**Adjusting share of In replaced by Al to reach a specified transverse speed of sound in InN (zinc blende)**

Which share of In replaced by Al gives InN (zinc blende) a transverse speed of sound of 3.8 km/s, to within 0.1 km/s? This is determined by calculations with PBEsol in GPAW 26.7.0. Runs are possible at 25, 50, 75 and 100 % only.

The first run, at 25 %, gives 3.2 km/s. The value from the first run, taken at a range limit, is under the target. The search continues on the one open side with 50 %, which gives 3.8 km/s. This is within the tolerance, and the search ends after two runs.